**Selection by Debye temperature within crystals of three elements**

A search was undertaken among 8 crystals of three elements for a Debye temperature of 412.4 K, within 10.0 K. Candidates are treated individually, with CHGNet 0.3.0 in the chgnet package.

The candidates and their volumes per atom, as known from earlier calculations, are summarised below.

```
candidate,structure,volume per atom (Å³)
HfV3O8,C2/m,10.866
TiWO5,Pmn2_1,13.547
VWO5,Pmn2_1,13.443
ZnTeO4,P2/c,11.626
SnSiO4,Cmmm,10.152
CsGeBr3,cubic perovskite,35.123
VSn3O8,Immm,12.005
MgTiO3,Imma,10.429
```

For crystals of three elements, a larger volume per atom has mostly been accompanied by a lower Debye temperature in earlier results. This relation is used to direct the search. The first candidate is MgTiO3, whose Debye temperature comes out as 728.1 K. Since the value exceeds the target, the next candidate was chosen with a larger volume per atom. This is CsGeBr3, at 35.123 Å³, and the result was 122.5 K. The result lies below the target. Accordingly, TiWO5 was selected, whose volume per atom of 13.547 Å³ is smaller. Its calculation yielded 394.5 K. The last two results, taken on a straight line, point to a volume per atom of approximately 12.127 Å³. This is best matched among the remaining crystals by VSn3O8, with 12.005 Å³. The result was 411.4 K. This crystal is therefore the one sought, and the search is concluded after four runs.